## Tuning the mean nearest-neighbour distance of BaSrCu2S2F2 (P4mm) by shear strain between [110] and [001]

Aim: to find the shear strain between [110] and [001] at which the mean nearest-neighbour distance of BaSrCu2S2F2 (P4mm) reaches 2.4269 Å, within 0.0008 Å. Method: PBEsol calculations in VASP. The available settings are limited to 0, +1.2, +2.4 and +3.6 %, and each run uses one of these.

First setting: 0 %. Result: 2.4330 Å.

The first run used an end setting of the range and its result was too high, so only settings on one side remain. The next is +2.4 %, which gives 2.4247 Å.

A straight line through the last two runs reaches the target at about +1.8 %. The nearest available setting is +1.2 %, which gives 2.4289 Å.

Settings +1.2 % and +2.4 % are neighbours, and the target of 2.4269 Å lies between their results. Neither result is acceptable. The closest is that for +1.2 %, namely 2.4289 Å, and linear interpolation between the two suggests the target would be met at about +1.8 %.